The task is to find the share of P replaced by Sb at which the lattice parameter b of GaAlP2 (Cm) reaches 4.27 Å, within 0.02 Å. This is answered by calculations with PBEsol in VASP 6.6.1. Only the settings 0, 33.3, 50, 83.3 and 100 % are available for the runs.

The initial calculation at 100 % yields 4.35 Å.

The first run, at the extreme setting, gave a value that was too high, which leaves only one direction open. The run at 83.3 % comes next and yields 4.26 Å.

This is within the tolerance, and the search ends here.